## Biaxial strain in the (001) plane and the density of GaInSbAs (Pmm2)

This section determines the biaxial strain in the (001) plane at which GaInSbAs (Pmm2) has a density of 5.46 g/cm³, within 0.01 g/cm³, using PET-MAD-S 1.6 in UPET 0.3.1. At present, runs can be set up at -2.4, -1.2, 0, +1.2 and +2.4 % only.

The first run, at 0 %, gives 5.53 g/cm³.

It is known that stretching a crystal usually lowers its density. As the current value is too high, the next setting is +1.2 %, and it gives 5.46 g/cm³.

The target of 5.46 g/cm³ is met within the tolerance, and no further runs are needed.